**Screening crystals that contain manganese for a target density**

The target was a density of 18.337 g/cm³, within 0.300 g/cm³, and the candidates were 12 crystals that contain manganese. I calculated them one at a time with AM05 in Quantum ESPRESSO 7.5.

Here is the mean atomic mass for each candidate, which was known beforehand.

```
candidate	mean atomic mass (u)
MnPt3 (Cu3Au type)	160.0
MnZn (CsCl type)	60.2
MnPd (CsCl type)	80.7
NbMn2Al (Heusler)	57.4
MnAu (CsCl type)	126.0
Ba2MnWO6 (Fm-3m)	60.9
MnHg (CsCl type)	127.8
Mn4N (Pm-3m)	46.8
Li2MnCoP2 (P-4m2)	31.6
Mn3InC (Pm-3m)	58.3
MnNi3 (Cu3Au type)	57.8
MnTe (NiAs type)	91.3
```

Among crystals that contain manganese, earlier results showed mean atomic mass and density mostly rising together: a higher mean atomic mass usually meant a higher density. This guided the choice.

1. First I calculated Mn4N. Its density was 7.797 g/cm³.
2. Too low, so I moved to a higher mean atomic mass and tried MnPt3, whose mean atomic mass is 160.0 u. The result was 18.449 g/cm³.

That matched the target of 18.337 g/cm³ within the tolerance, which made this crystal the answer.